The aim is to find the biaxial strain in the (110) plane at which the mean nearest-neighbour distance of BaSrHf2O6 (P4/mmm) reaches 2.194 Å, within 0.004 Å. This is determined by calculations with PET-OMAD-S in UPET. Of all conceivable settings, runs are possible only at -3, -1.5, 0, +1.5 and +3 %.

The search was started at 0 %, where a value of 2.224 Å was obtained. Because stretching a crystal usually moves its atoms apart, a result that is too high indicates on which side the next setting lies. -1.5 % was therefore run, giving 2.203 Å. Since the target was approached but not reached, the setting was taken further to -3 %, where 2.183 Å was obtained. It was found that 2.194 Å falls between the results for -3 % and -1.5 %, which are neighbouring settings, while neither result is within the tolerance. The search was therefore ended without a match. -1.5 % is the closest, at 2.203 Å. A linear estimate places the target at about -2.2 %.